Sought: the biaxial strain in the (100) plane that gives TaNbW2C4 (P2/m) a strain normal to the plane of -0.480 % ± 0.100 %. Method: PET-OMat-S. Program: UPET 0.3.1. Calculations are available only at -1, -0.5, +0.5 and +1 %.

Run 1: +1 %, result -0.953 %. It is known that a crystal that is stretched in a plane usually gets thinner across it. As the value so far is too low, the search continued with +0.5 %. The result was -0.481 %. This satisfies the tolerance for the target value -0.480 %, and the search ends after two runs.